### Tuning the mean nearest-neighbour distance of WMoO6 (P2_1/m) by pressure

The question is at which pressure the mean nearest-neighbour distance of WMoO6 (P2_1/m) reaches 1.849 Å, within 0.001 Å. I answer it with SevenNet-0 calculations in SevenNet 0.13.0. The protocol allows runs at 0, 4, 8 and 12 GPa and at no other settings.

The first run, at 12 GPa, gives 1.840 Å. The last run left the value too low. Given that pressure usually brings the atoms closer together, the next setting should be 8 GPa. With it I get 1.845 Å. I estimate the target at about 4.8 GPa with a straight line through the previous two runs. Running at 4 GPa, the nearest setting, I obtain 1.849 Å. The result lies within the tolerance. I end the search after three runs.